## Which of the bismuth-doped crystals has the wanted change in volume per atom

Let us find, among 10 bismuth-doped crystals, one whose change in volume per atom is 4.570 % within 0.200 %. We calculate the candidates one by one with PET-OMat-S in UPET. From earlier calculations we already know the distance to the site's neighbours of every candidate:

| candidate | crystal structure | defect | mean distance to neighbours (Å) |
|---|---|---|---|
| Si3GeO8 | P2/m | Bi-doped, cell of 48 atoms | 2.09 |
| Si2Ge3SnN8 | Imm2 | Bi-doped, cell of 28 atoms | 2.21 |
| Ge2Sn | P-3m1 | Bi-doped, cell of 24 atoms | 2.87 |
| Sr2ZrTiO6 | I4/m | Bi-doped, cell of 40 atoms | 2.21 |
| SiGeO4 | C222_1 | Bi-doped, cell of 24 atoms | 2.14 |
| Sr3HfTi2O9 | P4/mmm | Bi-doped, cell of 30 atoms | 2.79 |
| HfTiO4 | P2_12_12 | Bi-doped, cell of 24 atoms | 2.25 |
| Sr3SnO | Pm-3m | Bi-doped, cell of 35 atoms | 3.71 |
| SiGe3Sn2N8 | Pm | Bi-doped, cell of 28 atoms | 2.16 |
| Zn3SeS2 | P3m1 | Bi-doped, cell of 24 atoms | 2.64 |

For bismuth-doped crystals, earlier results show the distance to the site's neighbours and the change in volume per atom mostly moving in opposite directions, so a larger distance to the site's neighbours suggests a smaller change in volume per atom. That guides our choice.

Starting with Bi-doped SiGe3Sn2N8, we get 1.571 %.

This is too low, so a crystal with a smaller distance to the site's neighbours is chosen next: Bi-doped Si3GeO8, with a distance to the site's neighbours of 2.09 Å. It gives 4.491 %.

The result is close enough, so the search can stop here with this crystal.